Which strain along [001] under uniaxial stress brings the volume per atom of Si2GeC (Pm) to 15.72 Å³? We accept results within 0.01 Å³. Each run is done with UPET 0.3.1 at the PET-OMat-S level. Only the settings 0, +0.8, +1.6 and +2.4 % are available for runs.

The search begins at +1.6 %, with a result of 15.77 Å³. So far the result is too high. From physics, stretching a crystal usually gives it more volume. The next setting is chosen on the side this points to. +0.8 % gives 15.72 Å³. The result falls within the tolerance. The search is done, with two runs in total.